For 13 crystals that contain potassium, a transverse speed of sound of 1.637 km/s is sought, within 0.040 km/s. One candidate at a time is calculated, using PET-OMAD-S in UPET 0.3.1.

Values of volume per atom from earlier calculations are available for all candidates. They are shown here.

| candidate | structure | volume per atom (Å³) |
|---|---|---|
| CsKMgTe2 | P-4m2 | 40.65 |
| K2AgP | Cmcm | 27.27 |
| K2S3 | Pnma | 26.13 |
| K8Se3S | Pm-3m | 35.72 |
| Cs3KH4 | Pm-3m | 28.76 |
| KRh2P2 | I4/mmm | 19.41 |
| Cs3KCl4 | Pm-3m | 38.97 |
| K8Te3Se | Pm-3m | 42.20 |
| K4Li4Se3S | I4mm | 23.09 |
| K2Li2SeS | Imma | 22.41 |
| K2Li2TeS | Imma | 25.33 |
| K2LiSb | Cmcm | 34.40 |
| KMgSb | P4/nmm | 31.06 |

Earlier results are available for crystals that contain potassium. They show that those with a larger volume per atom mostly have a lower transverse speed of sound, and the candidates are chosen accordingly.

The first choice is K4Li4Se3S, with a result of 2.411 km/s. The value is too high. The next candidate, Cs3KCl4, has a larger volume per atom (38.97 Å³). For it, 1.494 km/s is obtained. A straight line through the last two results puts the target at a volume per atom of about 36.49 Å³. Of the crystals left, K8Se3S comes nearest, with 35.72 Å³. It gives 1.943 km/s. Among the untried candidates, none has a volume per atom between 35.72 Å³ and 38.97 Å³. This interval is where the wanted crystal is expected, given the results so far and the search rule. The search is therefore ended without a hit. The closest value was 1.494 km/s, for Cs3KCl4.